For Sc2AlInO6 (R3), the mean nearest-neighbour distance depends on the biaxial strain in the (0001) plane. Using LDA in VASP 6.6.1, we search for the biaxial strain in the (0001) plane that gives 1.974 Å, within 0.001 Å. Consider only 0, +0.5, +1 and +1.5 %, since runs at any other setting are not possible here.

Start with 0 %. The result is 1.960 Å.
With the value too low, the next setting is chosen on the side indicated by the fact that stretching a crystal usually moves its atoms apart. This is +0.5 %, and the result is 1.964 Å.
A linear estimate based on the last two runs gives about +1.75 %. At +1.5 %, the nearest available setting, the result is 1.974 Å.
Since this agrees with the target 1.974 Å within the tolerance, the search stops here.